The aim is to find the strain along [111] under uniaxial stress at which Si5Sn3 (P-43m) has a mean nearest-neighbour distance of 2.4939 Å, within 0.0010 Å. Each run is a MACE-MPA-0 calculation in MACE. Calculations are limited to -2.4, -1.2, 0, +1.2 and +2.4 %.

The search begins at -1.2 %, which gives 2.4796 Å. The result so far is too low, and stretching a crystal usually moves its atoms apart. This points to +1.2 %. Result: 2.4906 Å. A linear estimate from the last two runs puts the target near +1.9 %. The next run is at +2.4 %, the closest setting available, and gives 2.4935 Å. This matches the target within tolerance. Three runs in total.